Selecting a crystal from crystals of space group P4_322 by its volume per atom

This section asks which of 8 crystals of space group P4_322 reaches a volume per atom of 15.05 Å³, to within 0.90 Å³. Candidates are calculated one by one with PBE in the unnamed code.

The mean atomic mass of each candidate is already known and listed below.

```
candidate  mean atomic mass (u)
BN                         12.4
BeS                        20.5
C                          12.0
Be                          9.0
B                          10.8
As                         74.9
Ge                         72.6
InAs                       94.9
```

Earlier results for crystals of space group P4_322 point to a relation between mean atomic mass and volume per atom. A higher mean atomic mass mostly comes with a larger volume per atom. The search is guided by this relation. The search starts with InAs, which gives 24.00 Å³. The result is above the target. The next candidate, Ge, has a lower mean atomic mass of 72.6 u and gives 27.79 Å³. With Ge, the search moved away from the target despite the rule of thumb. The mean atomic mass is only part of the picture. Since the result lies above the target, a crystal with a lower mean atomic mass is taken next: BN, at 12.4 u, which gives 6.50 Å³. A result that is too low calls for a higher mean atomic mass. The candidate BeS has 20.5 u. It yields 14.66 Å³. This value is within the tolerance. The search thus ends after four runs with this crystal.